Ionisation energy across films that contain hafnium and the search for a target value

The task is to pick out, from 10 films that contain hafnium, a crystal whose ionisation energy is 5.917 eV within 0.200 eV. Each candidate is calculated in turn with PBE0@PBE, using GPAW 26.7.0. The structures used here come from an earlier relaxation with PBE, not with the method used for these values.

We already have the band gap of each candidate from earlier calculations. I have listed them here:

```
candidate,crystal structure,film,band gap (eV)
Li2HfN2(10-11),P-3m1,7.5 Å,2.77
HfGeTe4(110),Cmc2_1,3.8 Å,2.72
HfGeO4(001),I4_1/a,7.9 Å,6.07
Sr2HfO4(010),Pbam,15.5 Å,4.99
HfAlN2F(11-20),P-6m2,11.6 Å,2.45
HfSnS4(110),I4_1/a,4.4 Å,2.92
MgHf2O5(001),Cmcm,15.7 Å,5.93
HfO2(010),P2_1/c,7.8 Å,4.13
ZrHfO4(010),P2_1/m,5.4 Å,6.29
HfSiO4(110),I4_1/amd,4.7 Å,6.45
```

In earlier results for films that contain hafnium, the ones with a larger band gap were mostly also the ones with a higher ionisation energy, and that guided the order of the search. First came MgHf2O5(001). Its ionisation energy came out at 7.105 eV. The result lies above the target. The next candidate was Sr2HfO4(010), with a smaller band gap of 4.99 eV, and it gave 5.903 eV. That matches the target of 5.917 eV within the tolerance, so this is the crystal I was looking for. It took two runs to find it.